The question here is at which biaxial strain in the (001) plane the volume per atom of AlGa2InSb4 (Pmm2) reaches 29.635 Å³, to within 0.050 Å³. We answer it with LDA calculations in SIESTA 5.4.2. The calculations can only be run at the following settings: -2.4, -1.6, -0.8 and 0 %.

At -1.6 %, the starting point, the calculation yields 29.230 Å³.

The result so far is too low. Since stretching a crystal usually gives it more volume, the next setting should lie on the side that corrects this, so we ran 0 %, which gave 29.721 Å³.

Since the target falls between what we got at -1.6 % and at 0 %, the next run is at -0.8 %, in between. The result is 29.479 Å³.

No available setting gives a result within the tolerance. The neighbouring settings -0.8 % and 0 % bracket the target of 29.635 Å³, yet both miss it. Of the two, 0 % comes closest, at 29.721 Å³. Interpolating linearly between them, we would expect the target near -0.28 %.

The next table gathers the runs from this section in the sequence in which they were done.

```
strain (%),volume per atom (Å³)
-1.6,29.230
0,29.721
-0.8,29.479
```